Using MACE-MPA-0 in MACE 0.3.16, we look for the pressure at which Al2CdS4 (I-4) reaches a density of 3.131 g/cm³, allowing a deviation of 0.020 g/cm³. We cannot choose the setting freely, because runs are possible only at 0, 2, 4 and 6 GPa.

We start at 0 GPa and obtain 3.014 g/cm³. As pressure raises the density, and the present value is too low, the search moves towards 2 GPa. With this setting we obtain 3.142 g/cm³. Since this lies within the tolerance, no further runs are needed. In total the search took two runs. Interpolating between the calculated points gives about 1.83 GPa as the setting for exactly 3.131 g/cm³.